Among 10 sheets that contain aluminium we look for a crystal whose band gap is 2.08 eV to within 0.09 eV. Each candidate is calculated separately with PBE, using GPAW.

The table below gives the mean nearest-neighbour distance of every candidate, taken from earlier calculations.

```
candidate      mean nearest-neighbour distance (Å)
Al3BN4                                       1.627
Al5Ga2InSe8                                  2.469
AlCuAsI                                      2.488
AlGa4InSe6                                   2.492
AlP                                          2.277
ScAl3In2Te6S3                                2.705
AlBAs2                                       2.070
ScAlTe2S                                     2.686
AlCuPBr                                      2.360
Al4Ga2Se3S3                                  2.371
```

For sheets that contain aluminium, earlier results suggest that a larger mean nearest-neighbour distance usually comes with a smaller band gap, so the choice follows that trend.

The first candidate is AlGa4InSe6. Its band gap comes out as 1.79 eV. This is too low, so a crystal with a smaller mean nearest-neighbour distance is taken next: Al4Ga2Se3S3, with 2.371 Å. It gives 2.09 eV. The search ends here after two runs: this crystal meets the target.